Calculations with PBEsol in Quantum ESPRESSO 7.5 are used to determine the strain along [11-20] under uniaxial stress at which MgZnGe2O6 (R3) attains a minimum direct gap of 2.93 eV, to within 0.01 eV. Only the settings -2.4, -1.2, 0, +1.2 and +2.4 % are open to calculation, which means that the value in question has to be located within this fixed set.

A first calculation at 0 % yields 3.10 eV.
This is too high, and since a single run does not show which way to go, a second run is made at -2.4 %. It gives 3.13 eV.
This moved away from the target, so we turn to the other side and try +1.2 %, which gives 3.02 eV.
The last step went the right way but not far enough, so the next run goes further, to +2.4 %. It gives 2.93 eV.
The result falls within the tolerance of the target, and the search is complete after four runs.